## Finding a crystal with a given elastic constant C33 among crystals that contain boron

It was to be found which of 14 crystals that contain boron reaches an elastic constant C33 of 131.13 GPa, within 20.00 GPa. For this, the candidates were calculated one at a time with PET-MAD-S 1.6, using UPET.

Earlier calculations have already provided the mean nearest-neighbour distance of every candidate. These values are listed here:

```
candidate   structure  mean nearest-neighbour distance (Å)
Al4InBN6         P3m1                                 1.83
TiNbB2         P4/mmm                                 2.28
InB5Sb4As2       P3m1                                 2.22
B5As2P2N          R3m                                 1.88
GaBN2            P3m1                                 1.65
LaAg3B2        P6/mmm                                 2.49
Ga2BN3             R3                                 1.71
B5SbAsP3          R3m                                 2.00
Ga6BSb7           R3m                                 2.57
AlB4P5            R3m                                 2.00
Al2BAs2P        I-4m2                                 2.27
AlGaBAs3         P3m1                                 2.27
ScAl2B3N6        P31m                                 1.66
InBSbP           P3m1                                 2.19
```

The candidates were chosen with the help of earlier results for crystals that contain boron, in which a larger mean nearest-neighbour distance mostly goes together with a lower elastic constant C33. First, B5As2P2N was calculated, with a result of 440.09 GPa. To bring the result down, TiNbB2 was taken next, as its mean nearest-neighbour distance of 2.28 Å is larger. It gave 423.81 GPa. Too high a result was obtained, and the next candidate, Ga6BSb7, was picked for its larger mean nearest-neighbour distance of 2.57 Å. Its result is 117.19 GPa. This agrees with the target of 131.13 GPa within the tolerance, and the search was concluded with this crystal. In total, three runs were made.